Selecting one of the films with (11-20) faces by its ionisation energy

Among 14 films with (11-20) faces, the aim is to find one whose ionisation energy is 9.6 eV, within 0.1 eV. Each candidate is calculated in turn with PBEsol using VASP.

The table below lists the band gap of every candidate, taken from earlier calculations.

| candidate | crystal structure | film | band gap (eV) |
|---|---|---|---|
| LaGaO3(11-20) | R-3c | 5.5 Å | 3.0 |
| VGaC2(11-20) | R3m | 6.5 Å | 0.5 |
| Ga5As3P2(11-20) | R3m | 5.9 Å | 0.2 |
| Zn4CdSe5(11-20) | R3m | 8.1 Å | 1.7 |
| Na5BrCl4(11-20) | R-3m | 6.0 Å | 3.8 |
| SrCd2SbP(11-20) | P3m1 | 6.8 Å | 0.4 |
| InF3(11-20) | R-3c | 8.1 Å | 3.1 |
| CdHg2Te3(11-20) | P3m1 | 6.9 Å | 1.0 |
| ZrSiC2(11-20) | P6_3mc | 8.2 Å | 0.9 |
| Sc2Al5Ga3N10(11-20) | – | 8 Å, Sc at the surface | 2.3 |
| Si2GeC(11-20) | P6_3mc | 6.9 Å | 0.4 |
| TaNbAg2O6(11-20) | R-3 | 8.2 Å | 1.7 |
| Zn5Cd3Sn2O10(11-20) | – | 8 Å, Sn at the surface | 1.4 |
| LaLuY2O6(11-20) | P3m1 | 7.4 Å | 2.8 |

In earlier results for films with (11-20) faces, band gap and ionisation energy have mostly risen together, a larger band gap going with a higher ionisation energy. This helps decide which candidate to try.

Starting with VGaC2(11-20), the ionisation energy comes out at 4.4 eV. Since the value is too low, the search turns to a larger band gap, choosing InF3(11-20) (3.1 eV). It gives 9.6 eV. Since the value is within the tolerance, this crystal is the answer, and no further crystals need to be checked.